# Identifying a crystal with the target mean nearest-neighbour distance among crystals that contain zinc

Candidates from 9 crystals that contain zinc are calculated one by one with MACE-MPA-0 in MACE until one has a mean nearest-neighbour distance of 2.1570 Å within 0.0200 Å.

Known values of mean atomic mass for the candidates are given below.

```
candidate     structure  mean atomic mass (u)
Mg2ZnGeO4          P2/m                  31.3
Zn3CdSe4          P-43m                  78.1
MnZnPd4          P2_1/m                  91.0
LiZnSb           P6_3mc                  64.7
MgZnSe2            P3m1                  61.9
ZnAg2SnS4          Aem2                  66.0
ZnSiP2             P3m1                  38.9
La2ZnSnO6        P4/mmm                  55.8
Sc2Zn2GaInO8         Cm                  38.1
```

For crystals that contain zinc, earlier results indicate that the mean nearest-neighbour distance is mostly larger where the mean atomic mass is higher. This guides the choice.

The search begins with Zn3CdSe4, with a mean nearest-neighbour distance of 2.5235 Å. The value exceeds the target, so La2ZnSnO6, with a lower mean atomic mass of 55.8 u, comes next and gives 2.1487 Å. This is the crystal sought, and the search ends.